The aim is to find the biaxial strain in the (0001) plane at which CaMg2Sb2 (P-3m1) reaches a mean nearest-neighbour distance of 2.882 Å, to within 0.002 Å. We use LDA calculations, run in CP2K. The settings we can compute are limited to -1.5, -1, -0.5 and 0 %.

Our first run is at -1.5 % and gives 2.869 Å. So far the result is too low. We know that stretching a crystal usually moves its atoms apart, and that points the search toward -1 %. The run with -1 % gave 2.881 Å. This meets the target of 2.882 Å within the tolerance, so no further runs are needed.